We are looking among 14 crystals that contain copper for one with a longitudinal speed of sound of 3.2 km/s, give or take 0.1 km/s. Candidates are calculated one by one with PET-OMat-S in UPET 0.3.1.

We already have the mean atomic mass for all candidates, as shown in the table.

```
candidate            mean atomic mass (u)
Co2Cu3IrWMo (Pm)                    97.56
LaNiCu4 (Cmmm)                      75.30
InCuTeS (Cc)                        84.51
Al3CuPt (P3m1)                      67.91
CuAgRu (P3m1)                       90.83
Al3Ni3CuPt (P4mm)                   64.46
ZnCdCu2O4 (Cm)                      46.11
Cu3SbTe4 (Pmm2)                    102.85
CuPdSn2 (P-3m1)                    101.85
VZnCu2S4 (I-4)                      46.46
Al12Cu3Pt (Im-3m)                   44.34
AlCoCu2 (Immm)                      53.25
InCu2Ag (P-3m1)                     87.45
InTlCu2Se4 (P222_1)                 95.27
```

Earlier results for crystals that contain copper show that a higher mean atomic mass mostly goes with a lower longitudinal speed of sound. We use that to guide the choice.

Starting with InTlCu2Se4, we get a longitudinal speed of sound of 3.5 km/s.

The result is above target, so a higher mean atomic mass is called for. Cu3SbTe4 has 102.85 u and comes out at 3.2 km/s.

So this is the one, and the search ends here.